Using r2SCAN-L in VASP, runs on HgTe (zinc blende) are made at several values of pressure until the mean nearest-neighbour distance comes to 2.79 Å, within 0.01 Å. It should be recorded that runs were possible at 0, 1, 2 and 4 GPa and at no other settings.

At 2 GPa, the result was 2.83 Å.

It is known that pressure usually brings the atoms closer together. As the present value is too high, the search moved to 4 GPa, which gave 2.79 Å. This result falls within the accepted tolerance around the target of 2.79 Å. No further setting was tested.